A target maximum zone-centre phonon frequency without LO shift among crystals of three elements

The task: find one of 13 crystals of three elements whose maximum zone-centre phonon frequency without LO shift is 420.1 cm⁻¹, within 20.0 cm⁻¹. We calculate candidates one by one with GFN1-xTB in tblite. For each candidate, earlier calculations provide the mean nearest-neighbour distance. We list these values below.

```
candidate  structure  mean nearest-neighbour distance (Å)
Al4As3P          R3m                                 2.40
Ge5Sn4Pb         R3m                                 2.60
TaSi5Ge6          C2                                 2.45
ZrTi3S8         C222                                 2.36
CuAgCl2          R3m                                 2.43
B3AsP2            Cm                                 1.99
Ga5SbAs6        P3m1                                 2.50
GaInP2         P-4m2                                 2.46
Ti4MoC5         R-3m                                 2.14
Ti3CN2         P-3m1                                 2.09
Cu4Br3Cl       Pm-3m                                 2.67
CuAg3Br4        R-3m                                 2.85
Si5Ge6Sn          C2                                 2.47
```

We draw on earlier results for crystals of three elements. In these, a larger mean nearest-neighbour distance mostly means a lower maximum zone-centre phonon frequency without LO shift. That steers the choice. First we calculate Cu4Br3Cl. We get 175.5 cm⁻¹. We need a higher value, so we move to a smaller mean nearest-neighbour distance. ZrTi3S8 has 2.36 Å and gives 407.6 cm⁻¹. This is within the tolerance of the target, and the search stops after two runs.